## Finding a desired Debye temperature among crystals that contain aluminium

This search covers 14 crystals that contain aluminium. We seek a Debye temperature of 483.9 K within 10.0 K. Each candidate is calculated in turn with WC in SIESTA. The mean atomic mass is known for every candidate. It is listed below.

```
candidate,structure,mean atomic mass (u)
Ta2Al3Co,R-3m,83.6
GaAlP2,P-4m2,39.7
Al2Au,antifluorite,83.6
ZnAlPSe,R3m,50.6
AlIn3P4,P-43m,61.9
MgAl3,Cmmm,26.3
Al2CuAuSe4,I-4,78.8
Al2GaInSe6,R3,71.2
Al3In,Cmmm,48.9
InAlSb2,I-42d,96.3
AlGaBi2,P3m1,128.7
Al3Ga,Cmmm,37.7
ScAlO3,R-3,24.0
AlCuSn,Ima2,69.7
```

Among crystals that contain aluminium, those with a higher mean atomic mass mostly have a lower Debye temperature, according to earlier results. The search uses this trend. The first candidate is Al2Au. Its Debye temperature comes out at 291.7 K. Since this is too low, a crystal with a lower mean atomic mass is taken next: Al3In, with a mean atomic mass of 48.9 u, which gives 239.2 K. The result for Al3In moved away from the target, against the rule of thumb. So mean atomic mass is not all that counts. The search goes on. Since the value is too low, we try ScAlO3. Its mean atomic mass of 24.0 u is lower. The result is 774.6 K. A straight line gives about 37.5 u for the mean atomic mass. Among the remaining crystals, Al3Ga (37.7 u) is nearest. The result is 318.1 K. A linear estimate from the last two results points to a mean atomic mass near 32.7 u. The closest remaining candidate is MgAl3 (26.3 u). Its result is 479.4 K. This crystal is the one sought, and the search stops.